Our goal is a crystal with a density of 5.52 g/cm³, within 0.20 g/cm³, chosen from 11 crystals that contain oxygen. The calculations use r2SCAN in VASP 6.6.1, and we run them for one candidate at a time.

The table below lists the mean atomic mass of each candidate, which is already known:

```json
[
  {"candidate": "LaYO3", "structure": "C2/m", "mean atomic mass (u)": 55.2},
  {"candidate": "HfAl2SnO6", "structure": "P4/mmm", "mean atomic mass (u)": 44.7},
  {"candidate": "MgZnHg2O4", "structure": "Pmmm", "mean atomic mass (u)": 69.4},
  {"candidate": "RuWO4", "structure": "I4_1md", "mean atomic mass (u)": 58.2},
  {"candidate": "Ag2O", "structure": "antifluorite", "mean atomic mass (u)": 77.2},
  {"candidate": "BaSr2Sn3O9", "structure": "P-3m1", "mean atomic mass (u)": 54.2},
  {"candidate": "Zn2SiO4", "structure": "I-42d", "mean atomic mass (u)": 31.8},
  {"candidate": "Ca3ZnO4", "structure": "P-6m2", "mean atomic mass (u)": 31.2},
  {"candidate": "ScAlCO", "structure": "R-3m", "mean atomic mass (u)": 25.0},
  {"candidate": "LuCuO3", "structure": "cubic perovskite", "mean atomic mass (u)": 57.3},
  {"candidate": "GeFe2O4", "structure": "spinel", "mean atomic mass (u)": 35.5}
]
```

Among crystals that contain oxygen, a higher mean atomic mass mostly goes together with a higher density, as earlier results show. This gives us a useful hint for choosing the next candidate.

1. To begin, we calculate LaYO3 and obtain a density of 6.09 g/cm³.
2. Since the value exceeds the target, the next candidate should have a lower mean atomic mass. The calculation for BaSr2Sn3O9, whose mean atomic mass is 54.2 u, gives 6.57 g/cm³.
3. The result for BaSr2Sn3O9 does not follow the rule of thumb and moves away from the target. So we should not rely on the mean atomic mass alone. The search continues. To bring the value down, a crystal with a lower mean atomic mass is needed. HfAl2SnO6, with a mean atomic mass of 44.7 u, gives 7.44 g/cm³.
4. The result for HfAl2SnO6 moved away from the target, against the rule of thumb. So the mean atomic mass is not all that matters here. We continue the search. To bring the value down, a crystal with a lower mean atomic mass is needed. Ca3ZnO4, with a mean atomic mass of 31.2 u, gives 3.38 g/cm³.
5. From a straight line through the two most recent results, we aim for a mean atomic mass of about 38.3 u. The nearest candidate left is GeFe2O4, at 35.5 u, and the calculation gives 5.59 g/cm³.

This falls within the tolerance, so the search is complete after five runs, and this crystal is our answer.